**The pressure that gives MoP (WC type) a chosen Drude plasma energy**

The question here is at which pressure the Drude plasma energy of MoP (WC type) reaches 5.561 eV, within 0.007 eV. It is answered with PBEsol calculations in VASP 6.6.1. Calculations for this entry are available only at 0, 2, 4 and 6 GPa.

The opening run is made at 4 GPa and comes out at 5.649 eV.

This is too high, and since a single run does not show which way to go, a second one is made at 2 GPa, giving 5.601 eV.

Taking a straight line through the previous two runs, the target falls at about 0.3 GPa, and the closest setting that can be used, 0 GPa, produces 5.557 eV.

The result lies within the allowed deviation from the target, so the search ends after three runs.